Among 10 crystals of space group Pm, a crystal with a formation energy of -0.555 eV/atom, within 0.040 eV/atom, is sought. Calculations with PBE+D3(BJ) in VASP are carried out for one candidate after another. The following table lists the candidates together with their mean nearest-neighbour distance, taken from earlier calculations.

| candidate | mean nearest-neighbour distance (Å) |
|---|---|
| Sb8Te4SeS7 | 2.6321 |
| PtSnSeS3 | 2.4464 |
| Mo4TeSe6S | 2.5105 |
| VInP2Cl2 | 2.4295 |
| Bi2Sb2Te3Se2S | 2.8704 |
| Hf4Te3S5 | 2.6109 |
| ZrHfS6 | 2.3347 |
| Ru2Br3Cl3 | 2.4103 |
| Sb4S4I3Br | 2.6971 |
| BiSb6AsSe12 | 2.7898 |

Earlier results for crystals of space group Pm show that those with a larger mean nearest-neighbour distance mostly have a higher formation energy. This was used to guide the choice of candidates.

The search begins with VInP2Cl2, which gives -0.509 eV/atom. Since the value is too high, a candidate with a smaller mean nearest-neighbour distance is chosen. Ru2Br3Cl3 (2.4103 Å) gives -0.570 eV/atom. The target -0.555 eV/atom is thereby met, so this crystal was taken as the one looked for.